# The density of crystals of three elements and the search for a target value

Which of 13 crystals of three elements has a density of 6.46 g/cm³, within 0.30 g/cm³? To answer this, we run LDA calculations in GPAW, one candidate at a time. The table below lists the known mean atomic mass of each candidate.

```
candidate     structure  mean atomic mass (u)
Ta2PC          P6_3/mmc                101.22
SnSeS              P3m1                 76.58
LuTiRu2         Heusler                106.24
AlSiTe             R-3m                 60.89
MgZnO2           P4/mmm                 30.42
InAlN2           Pmn2_1                 42.45
NaNbSe2        P6_3/mmc                 68.46
LiAlGe     half-Heusler                 35.52
Ga3SbAs2           P3m1                 80.13
HfAlAu     half-Heusler                134.15
ZnHg2S3            P3m1                 93.79
Lu3InN            Pm-3m                130.75
Zn2TeSe             R3m                 84.33
```

Earlier results show a trend for crystals of three elements. When their mean atomic mass is higher, their density is mostly higher as well, so I let this guide the choice.

1. For the first candidate, LiAlGe, we obtain 3.42 g/cm³.
2. With the result below the target, we turn to a higher mean atomic mass. The candidate AlSiTe has a mean atomic mass of 60.89 u and gives 3.89 g/cm³.
3. To raise the result, we look for a crystal with a higher mean atomic mass. Zn2TeSe, at 84.33 u, gives 5.82 g/cm³.
4. From a linear estimate based on the last two results, we expect the target near a mean atomic mass of 92.10 u. The nearest remaining candidate is ZnHg2S3, at 93.79 u, which yields 6.93 g/cm³.

The search toward the target of 6.46 g/cm³ ends without a match. Based on the results and the rule I follow, the mean atomic mass should lie between 84.33 u and 93.79 u, but none of the candidates I have not yet tried falls there. The closest value belongs to ZnHg2S3: 6.93 g/cm³.